K4PbO4 (P-1): pressure required for a target lattice parameter b

At what pressure does the lattice parameter b of K4PbO4 (P-1) come to 6.5210 Å, within 0.0040 Å? This is settled by calculations with PBEsol in Quantum ESPRESSO. Calculations are available only at 0, 0.5, 1 and 1.5 GPa.

The initial run at 0 GPa yields 6.5449 Å. The result is too high, and because pressure usually shortens the lattice parameters, the search moves to 0.5 GPa, where the value is 6.5197 Å.

This falls within the tolerance, which concludes the search. An interpolation between the runs places exactly 6.5210 Å at about 0.474 GPa.